# Exercise: screening crystals that contain caesium by minimum direct gap

Among 8 crystals that contain caesium, one with a minimum direct gap of 4.6 eV, within 0.1 eV, is to be found. Candidates are calculated one by one with PBE+D3 in ABINIT. The structures were not relaxed with the same method: that step was done earlier with PBE. The table below lists the candidates with their mean atomic mass, which is already known.

| candidate | mean atomic mass (u) |
|---|---|
| Cs2Sn2Br3Cl3 (P-4m2) | 84.93 |
| Cs2Ba2Br3Cl3 (P-4m2) | 88.65 |
| CsP4F13 (I-4) | 27.99 |
| CsAu (CsCl type) | 164.94 |
| CsRbMg2Cl6 (P-6m2) | 47.97 |
| Cs2Pb2Br3Cl3 (P-4m2) | 102.63 |
| CsAu3O2 (P-3m1) | 125.97 |
| Cs2Sr2Br3Cl3 (P-4m2) | 78.71 |

For crystals that contain caesium, earlier results suggest that the minimum direct gap tends to be smaller when the mean atomic mass is higher. We let this guide the search.

Starting with CsP4F13, we find a minimum direct gap of 4.8 eV. Too high. We therefore choose CsRbMg2Cl6, whose mean atomic mass is higher (47.97 u), and find 5.0 eV. The value for CsRbMg2Cl6 is further from the target than before. This shows that the mean atomic mass alone does not fix the result, and the search continues. We are above the target, so we move to Cs2Sr2Br3Cl3, with a higher mean atomic mass of 78.71 u. Its result is 4.7 eV. This is the crystal we were looking for, so the search ends after three runs.